## Determination of the share of As replaced by Te that gives WMoAs2P2 (Cm) a specified density of states near the Fermi level

This memo describes a search for the share of As replaced by Te at which WMoAs2P2 (Cm) has a density of states near the Fermi level of 0.29 states/eV per atom, with a tolerance of 0.01 states/eV per atom. The calculations use r2SCAN in GPAW 26.7.0. Calculations are available only at the following settings: 0, 8.33, 12.5 and 25 %.

An initial run is made at 0 % and gives 0.20 states/eV per atom.

The first run used the setting at one end of the available range, and its result was too low. Only settings on one side therefore remain, and the next run uses 12.5 %. It gives 0.24 states/eV per atom.

Drawing a straight line through the two most recent results gives an estimate of about 28.1 %. At 25 %, the nearest setting available, the value is 0.29 states/eV per atom.

This is within the tolerance of the target, and the search ends.